The target is a density of 4.240 g/cm³, within 0.200 g/cm³. The candidates are 12 crystals of space group R-3m. Each run uses PBE in SIESTA 5.4.2 on one candidate.

The mean atomic mass is known for all candidates. The table lists it.

```
candidate	mean atomic mass (u)
BaInAg2	117.0
NaYSe2	67.5
LaAlH6	21.5
Li4AsF	20.3
RhAgO2	60.7
NiRu3Si8	48.9
NiIr3Si8	71.7
SrCdF4	46.0
NiO	37.3
RuMo	98.5
Al3Ni2	39.7
NaLuSe2	89.0
```

Within crystals of space group R-3m, the density is mostly higher where the mean atomic mass is higher. This rule from earlier results directs the search.

The search starts with NaLuSe2. The result is 5.870 g/cm³.

The target is lower than this. A lower mean atomic mass is needed. NaYSe2, with 67.5 u, yields 4.288 g/cm³.

The target of 4.240 g/cm³ is reached within the tolerance. This crystal is the answer, found after two runs.